# Finding the strain along [110] under uniaxial stress that gives NiCu2Ag (I-4m2) a chosen transverse strain

The aim here is to find the strain along [110] under uniaxial stress at which NiCu2Ag (I-4m2) has a transverse strain of −0.820 %, within 0.080 %. The transverse strain was calculated with PET-MAD-S 1.6 in UPET 0.3.1. The setting can take only the values -2.4, -1.2, +1.2 and +2.4 %, and no other values were available for the calculations.

A first run at −1.2 % gives 0.404 %. Our value is too high. We know that a crystal that is stretched in one direction usually shrinks across it, so the next setting to try is +1.2 %, and it yields −0.400 %. The linear estimate based on the last two runs is about +2.5 %. At +2.4 %, the nearest setting available, the result is −0.798 %. This value is close enough to the target of −0.820 %, and no further runs are needed.

The following table gives the complete list of runs, kept in the order in which they were done.

| strain (%) | transverse strain (%) |
|---|---|
| −1.2 | 0.404 |
| 1.2 | −0.400 |
| 2.4 | −0.798 |